Using LDA in GPAW with local orbitals, we determine at which strain along [001] under uniaxial stress the minimum direct gap of BeBrCl (Pbam) comes to 5.647 eV, within 0.004 eV. The crystal structures were relaxed beforehand with PBE+D3(BJ), a different method from the one used for the values here. The runs were limited to -3, -2, -1 and 0 %, and any answer has to be chosen from among these settings.

The first run, at 0 %, gives 5.614 eV. Run one used an extreme setting and fell short of the target. With only one direction left to try, −1 % came next and gave 5.646 eV. This is close enough to 5.647 eV to stop, after two runs in total.